The aim was to find the share of Mg replaced by Cd for which the band gap of MgZnS2 (P3m1) equals 4.10 eV within 0.08 eV. All runs used evGW0@PBEsol in VASP. Prior to these calculations, the geometries were relaxed with PBEsol. Calculations are available only at the following settings: 0, 33.3, 66.7 and 100 %.

The first setting, 33.3 %, gives a value of 3.70 eV. As the result lies below the target and a single run does not indicate which way to proceed, we tried 0 %, which gives 4.11 eV. This lies within the tolerance of the target value, and the search therefore stops here. By interpolation, the setting that would give exactly 4.10 eV is estimated at about 0.8 %.